Search among crystals that contain oxygen for a target volume per atom

To find which of 12 crystals that contain oxygen reaches a volume per atom of 10.18 Å³ within 0.30 Å³, we ran PBEsol calculations in VASP, one candidate at a time. The candidates and their already known mean atomic masses were as follows.

```
candidate               mean atomic mass (u)
Ba2GePbO6 (P4/mmm)                     65.05
NaLiAl2O4 (C2/m)                       18.49
Hf3VO8 (Pmmm)                          59.53
TiPbTeO2 (I4mm)                        82.93
TaO (rock salt)                        98.47
La6TiVO12 (P-62m)                      56.21
NaLi7O4 (P-43m)                        11.30
HfSiO4 (C2/m)                          45.10
BaAg2O2 (P-3m1)                        77.01
AlGa2InO6 (R3)                         37.72
Ba4Zr2HfSnO12 (P4/mmm)                 61.05
La2MnZnO6 (R-3)                        49.41
```

The choice followed earlier results for crystals that contain oxygen, in which a higher mean atomic mass was mostly accompanied by a larger volume per atom. The search began with HfSiO4. Its volume per atom was 11.90 Å³. Too high. The next candidate, AlGa2InO6, had a lower mean atomic mass of 37.72 u and came out at 10.08 Å³. That matched the target of 10.18 Å³, and no further crystals were checked.